Using PBEsol in GPAW, we searched for the thickness of a film with (11-20) faces giving an electron affinity of 3.550 eV for ZnS (P6_3mc), to within 0.020 eV. Only the settings 3.8, 5.7, 7.6 and 9.5 Å were accessible to the calculations.

The search began at 3.8 Å, with a result of 3.182 eV. With the first run at one end of the range and its value too low, the remaining settings all lay on one side. We ran 5.7 Å next and obtained 3.481 eV.

The previous step fell short, so 7.6 Å, further along, came next. It gave 3.539 eV. That met the target. The final setting was 7.6 Å, giving 3.539 eV, after three runs.